### Locating the biaxial strain in the (010) plane at which GeSn5 (Cm) reached the desired mean nearest-neighbour distance

The search concerned GeSn5 (Cm): at which biaxial strain in the (010) plane would its mean nearest-neighbour distance be 2.749 Å, within 0.002 Å? It was carried out with PBEsol in the unnamed code. Only the settings 0, +1.2, +2.4 and +3.6 % were open to calculation.

A first run was made at 0 %. It gave 2.728 Å. Because stretching a crystal usually moves its atoms apart, and the value up to this point was too low, +1.2 % was taken as the next setting. It yielded 2.739 Å. By a linear estimate through the last two points, the target lay at about +2.3 %. At +2.4 %, the nearest setting that could be used, the result was 2.750 Å. This result met the target of 2.749 Å within the tolerance, which ended the search after three runs.